At which biaxial strain in the (001) plane does the mean nearest-neighbour distance of GaIn3SbAs3 (Pmm2) reach 2.6370 Å, within 0.0010 Å? Calculations with r2SCAN in VASP 6.6.1 answer this. Sampling is restricted to -1, 0, +1 and +2 %, with nothing in between.

First run: 0 %, giving 2.6177 Å.
Next is +1 %, chosen because stretching a crystal usually moves its atoms apart and the value so far is too low. It gives 2.6274 Å.
Following a straight line through the last two runs leads to about +2.0 %. At +2 %, nearest to that, the result is 2.6365 Å.
The target of 2.6370 Å is met within the tolerance, and the search is complete after three runs.